Surface energy of films with (10-10) faces: screening for a target value

Task: among 9 films with (10-10) faces, find one with a surface energy of 2.1 J/m² ± 0.1 J/m². Candidates are calculated one by one with PET-OMAD-S in UPET. For reference, the mean nearest-neighbour distance of each candidate, known from previous calculations, is tabulated here.

| candidate | crystal structure | film | mean nearest-neighbour distance (Å) |
|---|---|---|---|
| Ru(10-10) | hcp | 11.7 Å | 2.6059 |
| TaNbC2(10-10) | R-3m | 5.5 Å | 2.0515 |
| AlIn2P3(10-10) | P-3m1 | 9.9 Å | 2.4980 |
| InP(10-10) | wurtzite | 7.2 Å | 2.4931 |
| CoS(10-10) | NiAs type | 14.3 Å | 2.2318 |
| Sn3Te2Se(10-10) | P-3m1 | 7.6 Å | 2.8790 |
| Sc2GaN3(10-10) | P-3m1 | 10.9 Å | 2.0487 |
| MgZnCdTe3(10-10) | P6_3mc | 3.9 Å | 2.6559 |
| VMoN2(10-10) | P-3m1 | 7.2 Å | 2.0098 |

Previous results show that, for films with (10-10) faces, the mean nearest-neighbour distances and surface energies mostly move in opposite directions: a larger mean nearest-neighbour distance goes with a lower surface energy. The choice was made accordingly.

Starting with CoS(10-10), a surface energy of 0.6 J/m² is obtained.

Too low. Next is VMoN2(10-10), whose mean nearest-neighbour distance is smaller (2.0098 Å). Result: 2.1 J/m².

The result for VMoN2(10-10), 2.1 J/m², is within tolerance. Two runs were needed.